Search for the biaxial strain in the (0001) plane that sets the band gap of ScInN2 (R-3m)

The aim is to find the biaxial strain in the (0001) plane at which ScInN2 (R-3m) has a band gap of 1.66 eV, within 0.01 eV. The band gap is calculated with PBEsol in VASP. Calculations are available only at -2.4, -1.6, -0.8 and 0 %.

A first calculation at 0 % gives 1.81 eV.

Settings on only one side remain after the first run, at an extreme setting, returned a value that is too high. Running −1.6 % next gives 1.66 eV. This run is within the tolerance, and the search concludes after two runs.